To find which of 11 crystals of space group Cm reaches an effective hole mass of 0.177 mₑ within 0.030 mₑ, the candidates are calculated one by one with LDA in VASP. The crystal structures had been relaxed beforehand with r2SCAN. Earlier calculations give the band gap of each candidate, as listed below.

```
candidate      band gap (eV)
BeCd4Te3Se2            0.432
Al5GaSb2P4             0.567
La4C4S3O               1.848
NaLiY2Te4              0.742
Ba4Y2ScInSe10          1.347
NaLiY2S4               1.582
AlGaIn4N6              0.649
MgCd2HgSe4             0.386
Cd6SeS5                0.738
K2Na2H4SeS3            2.564
CaCu2SnSe3S            0.356
```

The choice of the next candidate draws on earlier results for crystals of space group Cm: there, a larger band gap mostly accompanies a larger effective hole mass. First, K2Na2H4SeS3 is calculated, giving an effective hole mass of 0.809 mₑ. To bring the value down, the next candidate is NaLiY2S4, whose band gap is smaller at 1.582 eV. The result is 0.495 mₑ. From a straight line through the last two points, a band gap of about 0.587 eV should meet the target. The nearest candidate left is Al5GaSb2P4, at 0.567 eV, giving 0.273 mₑ. The result is too high, so the next candidate should have a smaller band gap: BeCd4Te3Se2, at 0.432 eV, which gives 0.161 mₑ. The tolerance is satisfied, which identifies this crystal as the one the search was looking for.